# Picking a crystal by its minimum direct gap from crystals that contain nitrogen

Our task is to find, among 10 crystals that contain nitrogen, a crystal whose minimum direct gap is 8.313 eV, within 0.090 eV. We use PBE in ABINIT and calculate one candidate after another. Before these calculations, the crystal structures had been relaxed with a different method, PBEsol. We already have the mean atomic mass for all candidates, as listed here:

| candidate | structure | mean atomic mass (u) |
|---|---|---|
| Zr2SN2 | P-3m1 | 48.50 |
| GaInN2 | P3m1 | 53.14 |
| YSc2InN4 | C2/m | 43.71 |
| BN | wurtzite | 12.41 |
| GaAlN2 | P4/mmm | 31.18 |
| Ca2ZnN2 | I4/mmm | 34.71 |
| CaGeN2 | R-3m | 35.18 |
| Al4InN5 | R-3m | 29.28 |
| AlBPN | R3m | 20.69 |
| AlInB2N4 | R3m | 27.43 |

Earlier results for crystals that contain nitrogen show that those with a higher mean atomic mass mostly have a smaller minimum direct gap. We use this to guide our choice.

1. We start with Zr2SN2. Its minimum direct gap comes out as 1.628 eV.
2. Since the result is too low, the next candidate should have a lower mean atomic mass. We take BN (12.41 u) and get 8.282 eV.

We have found our crystal, so the search is finished.